Using PBE in VASP, we search for the strain along [100] under uniaxial stress that gives YSc2In2N5 (Imm2) a mean nearest-neighbour distance of 2.305 Å, within 0.001 Å. At settings other than -1, -0.5, 0, +0.5 and +1 %, no runs could be done.

The search begins at 0 %, and the result there is 2.301 Å. Up to this point the value was too low. It is known that stretching a crystal usually moves its atoms apart, so the search moved to +1 % and obtained 2.309 Å. From a straight line through the last two runs, the target should be reached near +0.50 %. The run at +0.5 %, the nearest available setting, gives 2.305 Å. The run at +0.5 % gives 2.305 Å, which meets the target of 2.305 Å. In total, three runs were needed.